Pressure required for a target lattice parameter a in BN (zinc blende)

Question: at which pressure does the lattice parameter a of BN (zinc blende) reach 3.5819 Å, within 0.0020 Å? The answer is obtained from WC calculations in GPAW. Calculations are available only at 0, 4, 8 and 16 GPa.

An initial calculation at 0 GPa gives 3.6043 Å. It is known that pressure usually shortens the lattice parameters. As the value so far is too high, the search continued with 4 GPa. The result was 3.5922 Å. A straight line through the last two runs reaches the target at about 7.4 GPa. The nearest available setting is 8 GPa, which gives 3.5805 Å. This meets the target within the tolerance. No further runs were made.